**Dependence of the electron affinity of Li2O (antifluorite) on thickness of a film with (111) faces**

For Li2O (antifluorite), the thickness of a film with (111) faces is varied until the electron affinity lies within 0.009 eV of 0.960 eV. The electron affinity at each setting is calculated with PBE+D3 in CP2K 2026.2. The structures had been relaxed with PBE before these calculations. Runs are available only at 5.3, 10.7, 16 and 21.4 Å.

A first calculation at 21.4 Å yields 0.778 eV. A run at one limit of the range gave a value that is too low. The search can only move inward from there. Next comes 16 Å, with a result of 0.779 eV.

The step helped but did not suffice. At 10.7 Å, further along, the result is 0.798 eV. The last step went the right way but not far enough, so the next run is at 5.3 Å. It gives 0.961 eV. This meets the target of 0.960 eV within the allowed deviation. No further runs are needed.